Screening of crystals of space group R3m for maximum zone-centre phonon frequency without LO shift

Which of 8 crystals of space group R3m has a maximum zone-centre phonon frequency without LO shift of 421 cm⁻¹, within 10 cm⁻¹? The maximum zone-centre phonon frequency without LO shift is calculated for one candidate at a time with SevenNet-l3i5 in SevenNet. Earlier calculations give the following bulk moduli for the candidates.

| candidate | bulk modulus (GPa) |
|---|---|
| CoPtSeO | 88 |
| CdPbSeS | 47 |
| CoNi2Cu2 | 203 |
| Al4Sb2AsP | 57 |
| Ti2GaN | 152 |
| Zn3Cd2Te2S3 | 49 |
| B5SbAs4 | 115 |
| Si9Sn7 | 54 |

Among crystals of space group R3m, a higher bulk modulus has mostly gone with a higher maximum zone-centre phonon frequency without LO shift in earlier results. The choice of candidates follows this rule.

For Zn3Cd2Te2S3, the first candidate, the maximum zone-centre phonon frequency without LO shift comes out as 305 cm⁻¹. Too low, so the search turns to a higher bulk modulus, choosing CoPtSeO (88 GPa), which gives 613 cm⁻¹. The last two results, joined by a straight line, point to a bulk modulus near 64 GPa. Among those left, Al4Sb2AsP at 57 GPa is closest, and it gives 404 cm⁻¹. No untried candidate has a bulk modulus between 57 GPa and 88 GPa, the interval in which the sought crystal is expected to lie according to the results so far and the rule guiding the search. The search therefore closed with Al4Sb2AsP as the closest case, at 404 cm⁻¹.